The aim was to find the thickness of a film with (10-10) faces at which GaAs (wurtzite) has an electron affinity of 4.24 eV, to within 0.02 eV, using PBE calculations in the unnamed plane-wave code. Calculations are available only at 7, 10.5, 14 and 17.5 Å, so the answer is limited to these settings.

A first calculation at 7 Å yields 3.87 eV. With the first run at an extreme setting giving too low a value, there was only one way to go, and 14 Å was run next, giving 4.16 eV. The last step helped but did not go far enough, so 17.5 Å, further along, came next and gave 4.25 eV. That is close enough to the target, 4.24 eV, and the search stops here after three runs.